Our goal here: a uniaxial stress of -2.103 GPa for MgZnO2 (Pmc2_1), within 0.200 GPa, by choosing the right strain along [100] under uniaxial stress. All runs are done with r2SCAN in VASP. The available settings are -1.6, -0.8, +0.8 and +1.6 %. Nothing in between can be computed.

We start at -0.8 % and get -1.034 GPa.

It helps to remember that more stretching needs more tensile stress. Our value is too high, so -1.6 % is the next setting on the right side, and it gives -2.188 GPa. The result lies within the tolerance, which completes the search.